**A search among crystals that contain gallium for a given band gap**

We look for a crystal among 9 crystals that contain gallium whose band gap is 1.6 eV, to within 0.1 eV. Each candidate is calculated in turn with r2SCAN, using VASP. Before these calculations, all structures were relaxed with PBEsol. Each candidate's mean atomic mass, which is known beforehand, is given below.

| candidate | mean atomic mass (u) |
|---|---|
| AlGa2Sb3 (Cm) | 88.62 |
| TbZn2Ga (Heusler) | 89.85 |
| GaIn3As4 (P-43m) | 89.23 |
| Al2GaSb3 (P3m1) | 81.49 |
| AlGa4N5 (R-3m) | 37.59 |
| Ga6InSb5N2 (R3m) | 83.57 |
| GaFe3 (P6_3/mmc) | 59.31 |
| Ga4AgAu (Pmn2_1) | 97.29 |
| GaInN2 (R3m) | 53.14 |

The choice of candidates is guided by earlier results for crystals that contain gallium, in which a higher mean atomic mass mostly came with a smaller band gap.

We start with GaFe3, which gives 0.0 eV. The result lies below the target. We therefore move to a lower mean atomic mass and calculate AlGa4N5 (37.59 u), which yields 1.7 eV. It matches the target of 1.6 eV within the tolerance, and the search stops after two runs.